Crystals of space group Immm screened by net spin moment per atom

Calculations with LDA in VASP are used to find which of 8 crystals of space group Immm has a net spin moment per atom of 0.179 μB. Candidates are taken one by one, and a deviation of up to 0.020 μB is accepted. Previous calculations provide the volume per atom for all candidates:

```
candidate  volume per atom (Å³)
HfGa6Fe6                 12.690
Co3Cu2                   10.364
Li2CuO2                   9.287
ScGa6Fe6                 12.774
YGa6Fe6                  13.077
CoNi2O3                   8.311
Fe2MoB4                   7.957
ZrGa6Fe6                 12.768
```

For crystals of space group Immm, earlier results show that the net spin moment per atom is mostly larger where the volume per atom is larger. This helps in choosing which candidate to try. The search starts with Co3Cu2, which gives 0.865 μB. Since the value is too high, Fe2MoB4 is chosen next for its smaller volume per atom, 7.957 Å³. It gives 0.170 μB. This crystal meets the target, which ends the search after two runs.